At which biaxial strain in the (0001) plane does the density of MgZn3O4 (P3m1) reach 4.785 g/cm³, within 0.005 g/cm³? We answer this with calculations using PBE in VASP. Runs are available at -1, -0.5, 0, +0.5 and +1 % and at no other settings.

Our starting point is -0.5 %, which gives 4.807 g/cm³. The result is too high, and stretching a crystal usually lowers its density. Following that, we choose 0 % for the next run and obtain 4.782 g/cm³. We are now close enough to the target of 4.785 g/cm³, and the search is complete after two runs.